Which of 15 crystals that contain silver has a maximum zone-centre phonon frequency without LO shift of 283.89 cm⁻¹, to within 20.00 cm⁻¹? We calculate the maximum zone-centre phonon frequency without LO shift with PET-OMAD-S in UPET, one candidate at a time.

From earlier calculations, the candidates have these values of mean nearest-neighbour distance:

```
candidate,mean nearest-neighbour distance (Å)
AgW2O6 (Fm-3m),2.0137
LiY3Mg3Ag2 (Amm2),2.8992
AgAuS (Cmcm),2.3777
NaAgHgTe2 (P-4m2),2.8840
AlAgO2 (P6_3/mmc),1.9627
MgAlAg2 (Heusler),2.7862
K4AlAgSn2 (C2/m),3.1425
Al4Cu11Ag (P-4m2),2.5627
In2CoAg3O6 (C2/m),1.9976
CdAg (CsCl type),2.8650
InCuAg2 (P-6m2),2.7361
Li2CdAg (F-43m),2.8019
AlCd2AgSe4 (I-42m),2.4883
Mg2GaAgTe4 (I-42m),2.6890
Cu2AgIr (P3m1),2.5736
```

The choice is guided by what earlier results show for crystals that contain silver, namely that a larger mean nearest-neighbour distance mostly comes with a lower maximum zone-centre phonon frequency without LO shift.

1. For the first candidate, AlAgO2, the calculation gives 760.86 cm⁻¹.
2. To bring the value down, we pick InCuAg2, whose mean nearest-neighbour distance of 2.7361 Å is larger. This yields 209.42 cm⁻¹.
3. From a straight line through the last two results, the target should lie at a mean nearest-neighbour distance of about 2.6317 Å. Among the remaining crystals, Mg2GaAgTe4 is closest with 2.6890 Å. Its result is 257.28 cm⁻¹.
4. The value is below the target, so we turn to a crystal with a smaller mean nearest-neighbour distance. For Cu2AgIr, at 2.5736 Å, the result is 244.62 cm⁻¹.
5. Here the rule of thumb fails, since Cu2AgIr moves the result away from the target. We bear in mind that the mean nearest-neighbour distance is not all that counts and continue. To bring the value up, we pick Al4Cu11Ag, whose mean nearest-neighbour distance of 2.5627 Å is smaller. This yields 281.04 cm⁻¹.

So this crystal is the answer, matching 283.89 cm⁻¹ closely enough.